For NbB2 (P6/mmm), the volume per atom depends on pressure. Which value gives 9.03 Å³, within 0.02 Å³? PBE calculations in CP2K 2026.2 decide. The choice of settings is fixed. Calculations can be done at 0, 2.5, 5 and 10 GPa, and at no other values.

We start at 5 GPa. The result is 9.18 Å³. We know that pressure lowers the volume per atom. The current value is too high. This points to 10 GPa as the next setting. The result is 9.03 Å³. Close enough. The target of 9.03 Å³ is reached, and the search ends after two runs.